**What pressure gives HfSnSe4 (P4/mmm) the mean nearest-neighbour distance we want?**

The question here is which pressure brings the mean nearest-neighbour distance of HfSnSe4 (P4/mmm) to 2.807 Å, within 0.002 Å. We answer it with r2SCAN calculations in VASP 6.6.1. The possible settings are 0, 1, 2 and 4 GPa. Runs at other values are not an option.

A first calculation at 0 GPa yields 2.829 Å. The value so far is too high. Since pressure usually brings the atoms closer together, the next setting to try is 2 GPa, which gives 2.807 Å. That does it. At 2 GPa, the result of 2.807 Å meets the target of 2.807 Å, after two runs.